Problem: at which pressure does the change in volume per atom of H2C3S2 (P2_1/c) reach −8.9 %, within 0.6 %? I answer this with r2SCAN+D3(BJ)-ATM calculations in the unnamed code. Runs are only possible at 1.5, 3, 4.5 and 6 GPa.

The first run, at 3 GPa, gives −13.8 %. The result falls short of the target. I do not yet know the direction, so I try 1.5 GPa next, giving −8.8 %. This satisfies the tolerance, so no further run is needed.